To find a crystal with a density of 4.136 g/cm³ within 0.200 g/cm³ among 12 crystals that contain lithium, candidates are calculated one after another with LDA in Quantum ESPRESSO 7.5.

The table gives the known mean atomic mass of every candidate.

```
candidate     structure  mean atomic mass (u)
LiBr2F           P4/mmm                    46
LiAl              Fd-3m                    17
LiI           rock salt                    67
K2Li8TaNbO10         P1                    26
LiLaCdP2           Pmmm                    64
RbLiPb2Cl6       P4/mmm                    72
Li3ClO            Pm-3m                    14
Li2SeO           P6_3mc                    27
Li2NbOsSe6           R3                    77
RbLiO          P6_3/mmc                    36
LiPd2Ge         Heusler                    73
LiNbCrO4           Imma                    31
```

Within crystals that contain lithium, those with a higher mean atomic mass have mostly shown a higher density in earlier results, and the selection follows this rule.

For Li3ClO, the first candidate, the result is 2.234 g/cm³. With the result below the target, the search moves to a higher mean atomic mass and takes RbLiO (36 u), which gives 4.217 g/cm³. This crystal meets the target of 4.136 g/cm³, so the search ends after two runs.